Calculations with PBEsol, performed in the unnamed plane-wave code, are used to determine the biaxial strain in the (110) plane at which Ca2Ni2O5 (P4/mmm) attains a volume per atom of 11.32 Å³, within 0.03 Å³. Results may be obtained at 0, +1.2, +2.4 and +3.6 %, but not at intermediate or other settings.

At +1.2 %, the first run yields 11.15 Å³. At this stage the result was too low. It is known that stretching a crystal usually gives it more volume. Accordingly, the search moved to +3.6 %, where the calculated value was 11.52 Å³. A linear estimate from the last two runs places the target near +2.3 %. The closest available setting is +2.4 %, which gives 11.33 Å³. This result lies within the tolerance, and the search ended.